We look for the biaxial strain in the (0001) plane that brings the density of Ga5InN6 (P3m1) to 6.34 g/cm³, allowing a deviation of 0.01 g/cm³. Each run uses r2SCAN+rVV10 in the unnamed code. Only the settings -1, -0.5, 0, +0.5 and +1 % are available for the runs, so the answer has to be one of these.

Starting at -0.5 %, we obtain 6.38 g/cm³. It is known that stretching a crystal usually lowers its density. Since the value so far is too high, this points the search toward 0 %, and that setting gives 6.34 g/cm³. The search is therefore complete after two runs, with the result within the tolerance.